**A crystal with a target formation energy from a set of crystals that contain strontium**

Which of 9 crystals that contain strontium has a formation energy of −2.9205 eV/atom within 0.1000 eV/atom is determined by PBEsol calculations in VASP 6.6.1, one candidate at a time.

Earlier calculations give the volume per atom of each candidate, listed below.

```
candidate        structure  volume per atom (Å³)
SrZnTeSe               R3m                 26.56
SrLaAlO4              I4mm                 12.51
SrCaNbSnO6            P4mm                 13.58
BaSrSi4               P2/m                 23.80
BaSrLa2Cu2B2O10         P4                 12.48
Sr5AlCd4            P4/mmm                 31.04
Sr2VSbO6             Fm-3m                 12.38
Sr2CaOsO6            Fm-3m                 13.80
SrCaNbFeO6           F-43m                 11.36
```

Earlier results for crystals that contain strontium show that those with a larger volume per atom mostly have a higher formation energy, which guides the choice.

First, SrLaAlO4 is calculated: −3.2887 eV/atom. Since the value falls short of the target, Sr2CaOsO6 follows, with a larger volume per atom (13.80 Å³) and a result of −2.3041 eV/atom. This is too high, so a crystal with a smaller volume per atom is next: SrCaNbSnO6, at 13.58 Å³. It gives −2.5597 eV/atom. The search closes without a hit. Its rule and the data so far call for a volume per atom in the range 12.51 Å³ to 13.58 Å³ to reach −2.9205 eV/atom. No untried candidate lies in that range. The best result, from three runs, was −2.5597 eV/atom for SrCaNbSnO6.